We screen 12 crystals of four elements for a band gap on the k-point mesh of 2.24 eV, with a tolerance of 0.08 eV. Each calculation uses PBE+U in VASP 6.6.1 and treats a single candidate. Zero stands for any gap under 0.1 eV. The table below lists the known mean atomic mass of each candidate.

```
candidate,structure,mean atomic mass (u)
Sr2Gd2Pd5P5,Cmcm,84.05
Cs3Cr2O2F7,C2/c,47.69
FeNi2As2O9,P1,33.36
Mn2Ga2In2O9,Pbam,41.53
Na2Li6CrO6,P6_3cm,15.71
Sr2VTeO6,R-3m,44.98
Ca3FeGe2O8,C2/c,32.10
CaCo2B2O6,I4cm,25.05
K3Ca2VO6,Fddd,28.70
SrNiSi2O6,C2/c,29.85
Rb4Fe3HgF12,R-3m,46.90
MnCoSbO6,P4_2nm,36.85
```

Earlier results for crystals of four elements show that a higher mean atomic mass mostly goes with a smaller band gap on the k-point mesh. This trend guides the choice of candidates.

The first candidate is Sr2VTeO6. Its band gap on the k-point mesh comes out as 0.34 eV.

The result undershoots. A lower mean atomic mass should help, so we take Na2Li6CrO6 (15.71 u). It returns 2.44 eV.

A straight line through the last two results puts the target at a mean atomic mass of about 18.50 u. Among the remaining candidates, CaCo2B2O6 comes nearest, at 25.05 u. It gives 2.38 eV.

The result is too high. We therefore pick a crystal with a higher mean atomic mass: K3Ca2VO6, at 28.70 u. It gives 2.26 eV.

K3Ca2VO6 yields 2.26 eV, which meets the target. The search required four runs.